Search among crystals of space group P3m1 for a target minimum direct gap

The search covers 10 crystals of space group P3m1. Minimum direct gap is calculated successively with LDA in CP2K until a value within 0.1 eV of 2.6 eV is found.

The mean nearest-neighbour distance of each candidate is known from earlier calculations:

```
candidate  mean nearest-neighbour distance (Å)
Zn2GeTe3                                2.6422
Zn3PbS4                                 2.3520
Ga3AsP2                                 2.3527
YAl2N3                                  1.9310
AlIn2As3                                2.5219
Al5GaAs6                                2.4367
AlIn2Sb3                                2.7148
AlIn2P3                                 2.4325
Al4SbAs2P                               2.4367
Ga3InSe3S                               2.4536
```

For crystals of space group P3m1, earlier results indicate that the minimum direct gap is mostly smaller where the mean nearest-neighbour distance is larger. Candidates are selected accordingly.

For AlIn2As3, the first candidate, the calculation gives 0.2 eV. The result falls short of the target. The next choice, YAl2N3, has a smaller mean nearest-neighbour distance of 1.9310 Å and gives 2.6 eV. This crystal fits the search, which ends after two runs.